**The biaxial strain in the (0001) plane at which CaMg2Sb2 (P-3m1) reaches a given density**

To find the biaxial strain in the (0001) plane at which CaMg2Sb2 (P-3m1) has a density of 3.93 g/cm³ (within 0.01 g/cm³), calculations were run with PBEsol using GPAW. The data set contains runs for 0, +1, +2 and +3 %, and for no other settings.

At 0 %, the first calculation gives 3.98 g/cm³.

Because stretching a crystal usually lowers its density, a value that is too high tells us which side to search next. The next setting is +1 %, with a result of 3.93 g/cm³.

The result is within the tolerance, so the search stops here.